Of 11 crystals that contain sulfur, the one whose formation energy equals −0.41 eV/atom to within 0.02 eV/atom is to be identified. Calculations are done singly, with WC using GPAW 26.7.0.

As a guide, the mean atomic mass of each candidate is tabulated below.

| candidate | structure | mean atomic mass (u) |
|---|---|---|
| LiGaSeS | I2_12_12_1 | 46.9 |
| BeHgS2 | P6_3mc | 68.4 |
| MgHgS2 | P6_3mc | 72.3 |
| CdHgS2 | P6_3mc | 94.3 |
| Mg2Zn2SeS3 | Amm2 | 44.3 |
| Zn3CdSe3S | R3m | 72.2 |
| Zn2SeS | Pmc2_1 | 60.4 |
| CdHgSeS | P3m1 | 106.0 |
| Be3HgSe2S2 | P3m1 | 56.2 |
| Cd2TeS | Pmn2_1 | 96.1 |
| HfSnS4 | Imma | 70.9 |

Earlier results for crystals that contain sulfur show that those with a higher mean atomic mass mostly have a higher formation energy. This trend guides the choice of candidates here. First, LiGaSeS was calculated, giving −0.96 eV/atom. Too low. Following the rule of thumb, CdHgS2 was chosen next for its higher mean atomic mass of 94.3 u, and it gave −0.42 eV/atom. CdHgS2 meets the target of −0.41 eV/atom, with −0.42 eV/atom. The search took two runs.